Finding a crystal with a set minimum direct gap among crystals that contain tin

The question is which of 11 crystals that contain tin reaches a minimum direct gap of 1.3 eV, within 0.1 eV. We answer it by calculating one candidate after the other with PBE in VASP 6.6.1. For each candidate, the table lists the mean nearest-neighbour distance from earlier calculations.

\begin{tabular}{lrr}
\hline
candidate & structure & mean nearest-neighbour distance (Å) \\
\hline
Sc2GeSnO7 & Cm & 1.90 \\
ZrSnS4 & Pc & 2.57 \\
Ge2SnTe3 & Immm & 3.02 \\
SnSiO4 & I4\_1/amd & 1.72 \\
SrMg2SnH8 & P-3m1 & 1.92 \\
SrSnN2 & P4/nmm & 2.19 \\
MgZn3Si2Sn2N8 & C2 & 1.89 \\
Mg2SiSnP4 & C2 & 2.38 \\
Zn2CdSnTe2Se2 & Cmm2 & 2.65 \\
Ti2SnPbO6 & P4mm & 1.98 \\
K2SnAs2S6 & P-3 & 2.49 \\
\hline
\end{tabular}

A useful guide comes from earlier results for crystals that contain tin. Those with a larger mean nearest-neighbour distance mostly have a smaller minimum direct gap, so we pick candidates with this in mind.

Starting with Mg2SiSnP4, we obtain 1.6 eV. The value lies above the target. Moving to a larger mean nearest-neighbour distance, we calculate K2SnAs2S6, whose mean nearest-neighbour distance is 2.49 Å, and get 1.3 eV. That is close enough to the target of 1.3 eV, so this crystal is our answer.